### Finding the biaxial strain in the (0001) plane that gives NaSbO3 (R-3) a chosen minimum direct gap

We want the biaxial strain in the (0001) plane that brings the minimum direct gap of NaSbO3 (R-3) to 4.808 eV, to within 0.020 eV. Calculations with HSE06 in VASP 6.6.1 are used to find it. We did not relax the structures with the same method: that step was done with PBEsol. Calculations are available only at the following settings: -1, -0.5, 0, +0.5 and +1 %.

A first run at 0 % yields 4.661 eV. This is below the target, and one run does not show which way to go, so a second run is made at +0.5 %. It gives 4.582 eV.

Drawing a straight line through the last two results, we expect the target near -0.93 %. We run the closest available setting, -1 %, and get 4.807 eV. Since this is close enough to 4.808 eV, within the tolerance, no further runs are needed. The search took three runs in total.